Our aim is to tune the share of Se replaced by S until the film height of Bi2Te2Se (single layer) equals 7.258 Å within 0.010 Å, with every step computed using MACE-MPA-0 in MACE 0.3.16. In answering it, we can draw only on calculations at 0, 33.3, 66.7 and 100 %, the settings at which runs are possible.

Starting at 66.7 %, we obtain 7.123 Å. Because the value falls short of the target and one point alone does not reveal the trend, we add a run at 0 %, which yields 7.257 Å. This meets the target of 7.258 Å within the tolerance, and so the search is finished.